Among 10 crystals of space group Cm, we looked for a crystal whose maximum zone-centre phonon frequency without LO shift came to 665.75 cm⁻¹, to within 20.00 cm⁻¹, running SevenNet-l3i5+D3(BJ) in SevenNet for one candidate at a time. From earlier calculations we already had the volume per atom of each candidate, listed below.

```
candidate     volume per atom (Å³)
Bi2Sb2Te5S                    31.0
ZrHf3N4Cl4                    17.0
AlInS3                        20.7
AlInSe3                       24.1
AlInO3                        11.2
Sc2AlGaSe6                    22.7
Bi2Sb2Te3Se3                  30.3
Y3AlGa2N6                     14.3
Ga3In3Se4S2                   26.0
GaIn2Se2S                     27.2
```

Earlier results for crystals of space group Cm showed that those with a larger volume per atom mostly had a lower maximum zone-centre phonon frequency without LO shift. We used that to guide the choice.

Our first calculation was for Ga3In3Se4S2 and gave a maximum zone-centre phonon frequency without LO shift of 289.41 cm⁻¹. That was too low, so the next crystal had a smaller volume per atom. It was ZrHf3N4Cl4, with 17.0 Å³, and it gave 668.22 cm⁻¹. That matched 665.75 cm⁻¹, which made this the crystal we had been after.